We are given 9 crystals that contain indium and need one with a band gap of 2.8 eV, to within 0.1 eV. Candidates are calculated one by one using PBEsol in ABINIT.

Before starting, we collect the formation energy of each candidate from earlier calculations in a table.

| candidate | formation energy (eV/atom) |
|---|---|
| NbInPb2O6 (Amm2) | −1.816 |
| ScAlGaInN4 (P2/m) | −0.805 |
| Ga3InP4 (P-4m2) | −0.338 |
| Sc2Al2GaInN6 (Cm) | −1.137 |
| Ga2In2SbAs3 (Cm) | −0.151 |
| In2Cd (antifluorite) | 0.057 |
| ScInN2 (C2/m) | −0.924 |
| AlGaIn2P4 (P-42m) | −0.331 |
| In4B2Sb3P3 (P3m1) | 0.128 |

Among crystals that contain indium, earlier results show that the band gap is mostly smaller where the formation energy is higher. This rule guides the search. We begin with Ga2In2SbAs3 and obtain 0.0 eV. To bring the value up, the next candidate has a lower formation energy: NbInPb2O6 (−1.816 eV/atom). It returns 2.8 eV. Here we have found the crystal in question, and no further run is needed.